A target minimum direct gap among crystals that contain lanthanum

Which of 10 crystals that contain lanthanum has a minimum direct gap of 3.1 eV, within 0.1 eV? To find out, we calculate the minimum direct gap with PBEsol in VASP 6.6.1 for one candidate after another. The mean nearest-neighbour distance of each candidate is known from earlier calculations and is listed below.

| candidate | mean nearest-neighbour distance (Å) |
|---|---|
| LaLuAl2O6 (Pm) | 1.9423 |
| NaLaHf2O6 (I-42m) | 2.1547 |
| Li2LaAlO4 (C2/m) | 1.9020 |
| LaCrS3 (R-3c) | 2.4477 |
| LaYSe3 (P3m1) | 2.8881 |
| LaYO3 (R-3c) | 2.2439 |
| NaLaZr2O6 (Pmm2) | 2.1268 |
| La2AsN (P3m1) | 2.5262 |
| La2Sn2O7 (Fd-3m) | 2.1487 |
| CaLa2S4 (I-42d) | 2.8680 |

Among crystals that contain lanthanum, a larger mean nearest-neighbour distance has mostly gone with a smaller minimum direct gap in earlier results. We use this to pick the next candidate.

The search begins with La2AsN, and the result is 1.2 eV. The value lies below the target. The next candidate, LaLuAl2O6, has a smaller mean nearest-neighbour distance of 1.9423 Å and yields 2.3 eV. Since the value falls short of the target, Li2LaAlO4 was taken next because of its smaller mean nearest-neighbour distance of 1.9020 Å. The result is 3.1 eV. So this is the crystal that was looked for, and no further candidates need to be checked.